GaN (wurtzite): setting the band gap by biaxial strain in the (0001) plane

Target: a band gap of 2.85 eV for GaN (wurtzite), within 0.02 eV. The setting varied is biaxial strain in the (0001) plane, and each run uses G0W0@PBE in VASP 6.6.1. All structures were relaxed with PBEsol before these calculations. Runs can be performed only at -1.5, -0.75, 0, +0.75 and +1.5 %.

At -0.75 %, the first result is 3.10 eV.

This is too high, and one run does not show which way to move, so a second run is made at 0 %. It gives 2.98 eV.

A straight line through the last two runs reaches the target at about +0.81 %. The nearest available setting is +0.75 %, which gives 2.85 eV.

That is close enough to 2.85 eV, and the search finishes here.